### Searching films with (010) faces for a chosen electron affinity

Here the task was to find, among 9 films with (010) faces, a crystal with an electron affinity of 2.617 eV (tolerance 0.080 eV). We worked through them one by one with rev-vdW-DF2 calculations in CP2K 2026.2. The geometries came from an earlier relaxation with r2SCAN.

From earlier calculations we already had the band gap of each candidate, listed below.

| candidate | crystal structure | film | band gap (eV) |
|---|---|---|---|
| LiInSe2(010) | Pna2_1 | 8.4 Å | 1.8 |
| Sr3As4(010) | Fdd2 | 13.3 Å | 0.7 |
| TaTlS3(010) | Pnma | 5.2 Å | 1.3 |
| BaTiAg2S4(010) | I222 | 3.5 Å | 1.6 |
| Al4GaSb5(010) | Imm2 | 10.9 Å | 0.6 |
| MgSiN2(010) | Pna2_1 | 9.7 Å | 2.9 |
| Y2Si2O7(010) | P2_1/c | 16.2 Å | 4.1 |
| GaAlN2(010) | Cm | 6.3 Å | 2.3 |
| RuPSe(010) | P2_1/c | 5.9 Å | 0.2 |

The choice was guided by earlier results for films with (010) faces, where those with a larger band gap mostly had a smaller electron affinity. The search began with Sr3As4(010), at 2.862 eV. To bring the value down, the next pick had a larger band gap. It was TaTlS3(010), whose band gap was 1.3 eV, and the result was 5.047 eV. For TaTlS3(010) the value went the wrong way, which showed that band gap did not tell the whole story. The search continued. With the result above the target, we chose Y2Si2O7(010), which had a larger band gap at 4.1 eV, and got 2.577 eV. So this was the crystal we had been looking for.